Among 11 crystals of space group P6_222, which one has a band gap of 10.59 eV? The tolerance is 0.30 eV. Candidates are calculated one after another with HSE06@PBE in GPAW. Before these calculations, all structures had been relaxed with r2SCAN.

The table below lists the mean atomic mass of each candidate, which is already known.

| candidate | mean atomic mass (u) |
|---|---|
| SiS2 | 30.74 |
| CdF2 | 50.14 |
| CO2 | 14.67 |
| SnO2 | 50.24 |
| GeO2 | 34.88 |
| MoSn2 | 111.12 |
| SiO2 | 20.03 |
| HfO2 | 70.16 |
| BeF2 | 15.67 |
| ZnF2 | 34.46 |
| SiSe2 | 62.01 |

The choice of candidates follows a trend seen in earlier results for crystals of space group P6_222. In these, a higher mean atomic mass usually comes with a smaller band gap.

1. First, CdF2 is calculated. The result is 5.77 eV.
2. Too low, so we move to a lower mean atomic mass. The candidate is BeF2, at 15.67 u. The calculation yields 10.40 eV.

This crystal fulfils the target of 10.59 eV. The search is complete.